We looked for the shear strain between [1-100] and [0001] at which NbMoN2 (P-3m1) has a mean nearest-neighbour distance of 2.165 Å, to within 0.001 Å, using PET-MAD-S 1.6 in UPET 0.3.1. Runs were only possible at 0, +1.5, +3 and +4.5 %.

The search began at +1.5 %. The result was 2.185 Å. Too high. With only one point the direction was unclear, so we ran a second calculation at +3 %, which gave 2.175 Å. The last two runs, joined by a straight line, pointed to about +4.5 %. The next run was at +4.5 %, the nearest available setting, and gave 2.165 Å. This was close enough to 2.165 Å, which ended the search after three runs.